Calculations with PBE in VASP were used to find the biaxial strain in the (001) plane that brings the band gap of Sc2Al3InN6 (Amm2) to 0.55 eV within 0.02 eV. Within this data set, the setting takes the values -2, -1, 0, +1 and +2 % only.

The search starts at 0 %, with a result of 0.64 eV. This is above the target. A single run does not show which direction to take, so a second run was made at +1 %, giving 0.73 eV. From a straight line through the previous two runs, the target is expected at about −1.0 %. The next run was therefore made at −1 % and gives 0.54 eV. The deviation from the target of 0.55 eV is within the tolerance, and the search ends after three runs.